## Screening crystals of two elements for a target maximum zone-centre phonon frequency without LO shift

We want to find, among 12 crystals of two elements, one whose maximum zone-centre phonon frequency without LO shift is 784.01 cm⁻¹ to within 10.00 cm⁻¹. Each candidate is calculated in turn with Tersoff in LAMMPS 22 Jul 2025. For each candidate, the mean nearest-neighbour distance is known from earlier work, and the table below summarises it.

```
candidate        mean nearest-neighbour distance (Å)
Si7Ge (Amm2)                                    2.36
Si3Ge (P2_1/m)                                  2.37
Si5Ge3 (Cmm2)                                   2.37
Si5Ge9 (R3m)                                    2.40
Si5Ge (Imm2)                                    2.36
GaN (wurtzite)                                  1.95
Si3C (P-4m2)                                    2.03
SiGe (wurtzite)                                 2.40
ZnO (wurtzite)                                  1.97
SiGe5 (I-4m2)                                   2.43
GaAs (wurtzite)                                 2.45
Si13Ge (Cm)                                     2.35
```

Since earlier results for crystals of two elements show that those with a larger mean nearest-neighbour distance mostly have a lower maximum zone-centre phonon frequency without LO shift, we let the mean nearest-neighbour distance guide which candidate comes next.

The search begins with SiGe5, at 433.21 cm⁻¹.

Because the result is too low, we choose ZnO next, whose mean nearest-neighbour distance of 1.97 Å is smaller. Its value is 662.34 cm⁻¹.

Below target. A candidate with a smaller mean nearest-neighbour distance is taken: GaN, mean nearest-neighbour distance = 1.95 Å, giving 787.81 cm⁻¹.

This crystal therefore fulfils the search, which ends after three runs.